## Screening crystals that contain tin for a chosen formation energy

Among 12 crystals that contain tin, we look for a formation energy of -1.07 eV/atom within 0.10 eV/atom. Candidates are run one after another, with SevenNet-l3i5 in SevenNet. We already have the volume per atom of every candidate from earlier calculations. The table shows them.

```
candidate,volume per atom (Å³)
ZnCuSn2O4 (P4mm),16.226
HfTaSnC (P3m1),19.539
LiAlSn2O6 (R3),10.932
BaZrSnPbO6 (F-43m),14.753
Cd4SiSnO8 (P2/m),12.332
SnC (WC type),15.104
Ca2SnO4 (I4/mmm),14.200
MoSnTe2S2 (Imm2),28.592
ZrSnPb2O6 (Amm2),14.708
InAgSnO4 (Pmc2_1),13.818
Ag2Sn2C3 (R3m),15.964
Mg2SnS3 (Immm),20.231
```

Earlier results for crystals that contain tin show that a larger volume per atom mostly goes with a higher formation energy. This guides the choice.

1. We calculate HfTaSnC first and get 0.48 eV/atom.
2. Too high. Next is Ca2SnO4, whose volume per atom is smaller, at 14.200 Å³. The result is -2.34 eV/atom.
3. A straight line through the last two results puts the target at a volume per atom of about 16.604 Å³. Of the remaining crystals, ZnCuSn2O4 comes nearest (16.226 Å³). It gives -1.08 eV/atom.

ZnCuSn2O4 meets the target with -1.08 eV/atom. The search took three runs.